To find the pressure at which the band gap of LuNbO4 (P-4m2) comes to 1.266 eV (within 0.007 eV), I did a series of PW91 calculations with SIESTA. The crystal structures were relaxed with r2SCAN before these calculations. Runs are possible at 0, 4, 8, 12 and 16 GPa and at no setting in between.

At 0 GPa, the first result was 1.361 eV.

After the first result came back too high at an end of the range, the search could only go one way. 4 GPa was next in line and returned 1.318 eV.

A linear estimate from the last two runs gives about 8.8 GPa. Running at 8 GPa, the nearest setting available, gave 1.279 eV.

Moving further in the same direction, to 12 GPa, gave 1.244 eV.

Neither of the adjacent settings 8 GPa and 12 GPa gets within the tolerance, although 1.266 eV lies between what they give. The best of them is 8 GPa, with 1.279 eV. By linear interpolation the target would be reached at about 9.5 GPa, which is not one of the available settings.

Below is a table of all the runs described above, in the order I made them.

| pressure (GPa) | band gap (eV) |
|---|---|
| 0 | 1.361 |
| 4 | 1.318 |
| 8 | 1.279 |
| 12 | 1.244 |